Aim: the biaxial strain in the (001) plane that brings the maximum zone-centre phonon frequency without LO shift of V2MoO8 (Cmm2) to 1043 cm⁻¹, within 3 cm⁻¹. Method: r2SCAN in the unnamed plane-wave code. I can run the calculations only at the following settings: -2, -1, 0, +1 and +2 %.

The first run, at 0 %, gives 1007 cm⁻¹. With the value below the target and only one run done, I probe at +1 %. The result is 991 cm⁻¹. I estimate the target at about -2.2 % with a straight line through the previous two runs. Running at -2 %, the nearest setting, I obtain 1045 cm⁻¹. With this the target is met, and I close the search after three runs.